Which of 11 crystals of four elements has a longitudinal speed of sound of 4.560 km/s, within 0.070 km/s? To answer this, the longitudinal speed of sound is calculated for one candidate at a time with SevenNet-0 in SevenNet. For each candidate, the mean nearest-neighbour distance is known from earlier calculations and is given here.

```
candidate    structure  mean nearest-neighbour distance (Å)
In6Sb2AsP3        P31m                                2.637
InFe2Co4Ge        R-3m                                2.433
Mg2SiGeN4         P2_1                                1.866
TiTaCN           P-6m2                                2.195
Ba2TaAlO6       P4/mmm                                2.153
SiGeSn2N4         Pma2                                1.922
HfCdSi2O7           C2                                1.731
Mn2Fe3Ni4Pd       P4mm                                2.480
Sc2ZnN2F2        F-43m                                2.160
FeNiPtIr          P2/m                                2.616
Zn3CdSeS3          R3m                                2.414
```

For crystals of four elements, earlier results indicate that the longitudinal speed of sound is mostly lower where the mean nearest-neighbour distance is larger. This trend guides the choice.

1. Calculation begins with Mg2SiGeN4, which gives 8.494 km/s.
2. A larger mean nearest-neighbour distance is needed after this high result, and In6Sb2AsP3, at 2.637 Å, is calculated next, giving 3.430 km/s.
3. According to a linear estimate from the last two results, the target corresponds to a mean nearest-neighbour distance of about 2.465 Å. The nearest remaining candidate is Mn2Fe3Ni4Pd, at 2.480 Å, which yields 4.943 km/s.
4. Since the result exceeds the target, the next candidate is FeNiPtIr, with a larger mean nearest-neighbour distance of 2.616 Å. Its result is 4.556 km/s.

Since its value falls within the tolerance, this crystal is the one sought.